Aim: find which of 13 crystals that contain phosphorus has a minimum direct gap of 2.0 eV, within 0.1 eV. The minimum direct gap is calculated with PBE+D4 in VASP 6.6.1, one candidate at a time. The crystal structures were relaxed beforehand with PBE, a different method. Each candidate's mean atomic mass is already available:

\begin{tabular}{lr}
\hline
candidate & mean atomic mass (u) \\
\hline
AlP (zinc blende) & 29.0 \\
K4Li2AsP (Amm2) & 34.5 \\
Ga3As2P (Imm2) & 65.0 \\
GaP (zinc blende) & 50.3 \\
BP (zinc blende) & 20.9 \\
AlPO4 (P2\_1) & 20.3 \\
GaAlP2 (P3m1) & 39.7 \\
Al5As3P2 (R3m) & 42.2 \\
AlP (wurtzite) & 29.0 \\
Li2Zn2AsP (R3m) & 41.8 \\
Ga2InP3 (P3m1) & 57.9 \\
InP (zinc blende) & 72.9 \\
AlBP2 (R3m) & 24.9 \\
\hline
\end{tabular}

Earlier results for crystals that contain phosphorus show a trend. Those with a higher mean atomic mass mostly have a smaller minimum direct gap. This guides the choice of candidates.

Start with AlPO4. The run gives 5.5 eV.

This is too high. The next choice is Ga2InP3, whose mean atomic mass is higher, at 57.9 u. It gives 0.8 eV.

A straight line through the last two results puts the target at a mean atomic mass of about 48.3 u. Closest among those left is GaP (50.3 u), which gives 1.6 eV.

A linear estimate places the target near a mean atomic mass of 46.5 u. The next candidate is Al5As3P2 (42.2 u), the closest of those remaining, with a result of 2.0 eV.

This crystal meets the target. The search is complete.